We search for the pressure that brings the band gap of LaAgSeO (I4_1md) to 0.59 eV ± 0.01 eV. All runs use BLYP in VASP 6.6.1. The crystal structures were relaxed beforehand with PBEsol. Runs are possible only at 0, 2, 4 and 6 GPa.

First run: 0 GPa, giving 0.79 eV. The first run used a setting at one end of the range. Its result was too high. Only settings on one side remain, so the next run uses 4 GPa. It gives 0.63 eV. We go further in the same direction, to 6 GPa. The result is 0.57 eV. The search ends without a match. The target of 0.59 eV sits between the results for 4 GPa and 6 GPa. These settings are adjacent, and neither result is close enough. The best is 6 GPa, giving 0.57 eV. Interpolating linearly gives an estimate of about 5.3 GPa.